## Screening crystals that contain bromine by maximum atomic spin moment

A maximum atomic spin moment of 1.0 μB, within 0.2 μB, is wanted from one of 15 crystals that contain bromine. Calculations with PBE in GPAW 26.7.0 test the candidates one after another. The table below shows the mean nearest-neighbour distance of each candidate, as found in earlier calculations.

| candidate | structure | mean nearest-neighbour distance (Å) |
|---|---|---|
| CsCuBr3 | P6_3/mmc | 2.86 |
| TiBrCl | P4/nmm | 2.79 |
| K2OsBrCl5 | I4mm | 2.63 |
| CrBrCl | P4/nmm | 2.80 |
| Rb4CuPBr3 | P-6m2 | 3.14 |
| LiCrAsBr | P3m1 | 2.62 |
| K2OsH5Br | I4mm | 2.04 |
| MnH4Br2O2 | C2/m | 1.42 |
| Mn2PBr | Cm | 2.40 |
| Mn2PBr | R3m | 2.43 |
| K2OsI5Br | I4mm | 2.94 |
| LaCeBr6 | P-6 | 3.08 |
| MnTl2CoBr6 | P-3m1 | 2.78 |
| Mn2BiBr | P-6m2 | 2.87 |
| MnH4BrClO2 | Cm | 1.41 |

Earlier results for crystals that contain bromine link the two properties: a larger mean nearest-neighbour distance usually means a smaller maximum atomic spin moment. We use this to choose.

1. First comes CrBrCl, with a result of 3.6 μB.
2. This lies above the target. We move to a larger mean nearest-neighbour distance and pick Rb4CuPBr3 (3.14 Å). It gives 0.0 μB.
3. A linear estimate from the last two points gives a mean nearest-neighbour distance of about 3.05 Å. Of those left, LaCeBr6 comes nearest, with 3.08 Å. It gives 1.0 μB.

That matches the target of 1.0 μB. The search ends here.